To find the share of Zn replaced by Cd at which the mean nearest-neighbour distance of LiZnP (half-Heusler) comes to 2.6155 Å within 0.0100 Å, we ran PBE calculations in VASP. Calculations could be set up at 0, 25, 50, 75 and 100 % and at no other settings.

A first run was made at 0 % and gave 2.4896 Å. After the first run at the end of the range gave too low a value, the only settings left were on one side of it. We ran 50 % next. The result was 2.5537 Å.

A linear estimate from the last two runs gave about 98 %. At 100 %, the nearest available setting, the result was 2.6552 Å. A straight line through the last two runs reached the target at about 80 %. The nearest available setting was 75 %, which gave 2.5802 Å. We found no setting that hit 2.6155 Å within the tolerance. The neighbouring settings 75 % and 100 % fell on either side of it, and the closer result came from 75 %, at 2.5802 Å. A straight line through both results crossed the target near 87 %.